**Searching among films that contain sulfur for a target electron affinity**

To find a crystal with an electron affinity of 4.2 eV, within 0.1 eV, among 11 films that contain sulfur, the candidates are calculated successively with RPBE in SIESTA. The geometries were not optimised in this step, having previously been relaxed with PBEsol.

Earlier calculations provide the band gap for every candidate, as given in the following table.

\begin{tabular}{lrrr}
\hline
candidate & crystal structure & film & band gap (eV) \\
\hline
ReMoTe2S2(110) & Imm2 & 10.0 Å & 0.2 \\
PbSO3(010) & P2\_1/m & 10.6 Å & 3.2 \\
MgZn3S4(11-20) & P3m1 & 3.8 Å & 3.8 \\
AgPS3(010) & C2/m & 13.5 Å & 1.5 \\
MgCd3Se3S(11-20) & R3m & 6.4 Å & 2.1 \\
ZnHgSeS(11-20) & P3m1 & 10.1 Å & 1.4 \\
MgS(10-10) & P6\_3mc & 10.4 Å & 2.7 \\
HfSnS4(100) & P2\_1 & 18.6 Å & 0.6 \\
Cd3Se2S(11-20) & P-3m1 & 7.9 Å & 0.8 \\
Mg5TeS4(11-20) & R-3m & 3.8 Å & 2.1 \\
Sr4Se3S(10-10) & R-3m & 6.3 Å & 1.4 \\
\hline
\end{tabular}

The choice is guided by a trend in earlier results for films that contain sulfur: those with a larger band gap mostly show a smaller electron affinity.

The search begins with MgS(10-10), whose electron affinity is calculated to be 3.2 eV. Being too low, this value points to a crystal with a smaller band gap. AgPS3(010), with 1.5 eV, is calculated next and gives 3.7 eV. A linear estimate from the last two results suggests a band gap of roughly 0.3 eV. Among the candidates left, ReMoTe2S2(110) (0.2 eV) is nearest, and its calculation yields 4.3 eV. This crystal is therefore the one sought, and the search ends.